**Finding a crystal with a chosen Debye temperature among crystals of space group R-3**

Candidates are calculated one after another until one has a Debye temperature of 470.7 K, within 10.0 K. The pool holds 13 crystals of space group R-3. The method is PET-OMat-S in UPET.

Each candidate has a volume per atom from earlier calculations. These values are collected in the table.

| candidate | volume per atom (Å³) |
|---|---|
| HfPdO3 | 12.8 |
| HfNiO3 | 11.5 |
| CdCo2Sb2P6O24 | 13.0 |
| MgCdC2S6 | 19.8 |
| ZrV6N7 | 9.4 |
| Cu2WSnO6 | 11.4 |
| CaLi3MnP3 | 18.0 |
| Li2NbSbO6 | 10.9 |
| Y3Pt4 | 20.8 |
| MnCoC2O6 | 10.2 |
| LiNbO3 | 11.6 |
| Li2NbBiO6 | 11.7 |
| FeNiC2O6 | 9.8 |

Earlier results for crystals of space group R-3 show a trend. Those with a larger volume per atom mostly have a lower Debye temperature. This guides the choice of candidate. The search starts with Li2NbSbO6. The result is 641.5 K. This is above the target. The next candidate should have a larger volume per atom. The choice is CaLi3MnP3 (18.0 Å³), which gives 421.2 K. This is below the target. The next candidate should have a smaller volume per atom. The choice is CdCo2Sb2P6O24 (13.0 Å³), which gives 475.2 K. This crystal meets the target of 470.7 K. The search ends here.